Calculations with LDA in SIESTA are used to find the pressure at which the mean nearest-neighbour distance of Cu2SbBr (P3m1) is 2.4258 Å, within 0.0008 Å. Only the settings 0, 0.5, 1 and 2 GPa are accessible to the calculations.

Starting at 0 GPa, the calculation returns 2.4311 Å. The current value is too high. It is known that pressure usually brings the atoms closer together. The search therefore moves to 1 GPa, which yields 2.4236 Å. From a linear estimate based on the last two runs, the target lies at about 0.71 GPa. The next run is therefore made at 0.5 GPa, the nearest available setting, and gives 2.4275 Å. The available settings do not include one that reaches 2.4258 Å within the tolerance. The results for the neighbouring settings 0.5 GPa and 1 GPa lie on either side of it, with 0.5 GPa the closer at 2.4275 Å. Linear interpolation between these results gives about 0.72 GPa.